# Looking through crystals that contain lead to match a required minimum direct gap

Among 13 crystals that contain lead, the aim was to find one with a minimum direct gap of 4.77 eV, within 0.20 eV. Each candidate was calculated separately with LDA (VWN) in FLEUR MaX-R8.1. The crystal structures used here had been relaxed beforehand with PBE.

The mean atomic mass of each candidate was already known and is listed in the following table.

| candidate | mean atomic mass (u) |
|---|---|
| Hg2Pb2Se3S (Pm) | 135.57 |
| CaTi2PbO6 (P4/mmm) | 43.90 |
| Mg2PbSe3 (P-3m1) | 82.12 |
| CdPbSeS (R3m) | 107.66 |
| Pb2SeS (R-3m) | 131.36 |
| ZrTiPb2O6 (Imm2) | 64.95 |
| Mg3PbF8 (Cmmm) | 36.01 |
| MgNb2Pb3O9 (P-3m1) | 65.05 |
| PbBiSbO6 (P312) | 70.44 |
| Mg3PbF8 (Pm-3m) | 36.01 |
| SnPbTe2 (R-3m) | 145.28 |
| Ba3PbF8 (Pm-3m) | 64.26 |
| ZrSnPb2O6 (P4/mmm) | 72.03 |

The choice was guided by earlier results for crystals that contain lead, in which a higher mean atomic mass was mostly found together with a smaller minimum direct gap.

The search began with Mg2PbSe3. Its minimum direct gap came out as 1.10 eV.

To bring the value up, a candidate with a lower mean atomic mass was needed. The choice was Mg3PbF8 (Pm-3m), at 36.01 u, and its result was 4.80 eV.

This was the crystal that was being looked for, so the search ended.